### Tuning the volume per atom of BaNaTiBiO6 (F-43m) through the strain along [001] under uniaxial stress

The volume per atom of BaNaTiBiO6 (F-43m) should come to 13.307 Å³, within 0.020 Å³. I searched for the strain along [001] under uniaxial stress that does this, using PET-OMAD-S in UPET 0.3.1. Keep in mind that the settings are limited to -2, -1, 0, +1 and +2 %.

I started at 0 %. That gave 13.239 Å³. We are too low at this point. It is known that stretching a crystal usually gives it more volume. That points to +2 %, which gives 13.393 Å³. A straight line through the last two runs reaches the target at about +0.9 %. The nearest available setting is +1 %. It gave 13.314 Å³. This lies within the tolerance of the target. The search took three runs.